At which share of Zn replaced by Cd does the isotopically pure lattice thermal conductivity at 300 K of ZnS (zinc blende) reach 14.4 W/(m K), within 0.8 W/(m K)? Calculations with PBEsol in the unnamed plane-wave code answer this. The available settings are limited to 0, 25, 50 and 75 %.

The run at 75 % comes first and gives 11.9 W/(m K). The starting setting lay at the limit of the range, and its value was below the target. All remaining candidates lay on one side of it. 50 % was tried next and gave 16.0 W/(m K). Settings 50 % and 75 % are neighbours, and the target of 14.4 W/(m K) lies between their results. Neither result falls within the tolerance. The closest is 50 %, with 16.0 W/(m K). A linear interpolation between the two reaches the target at about 60 %.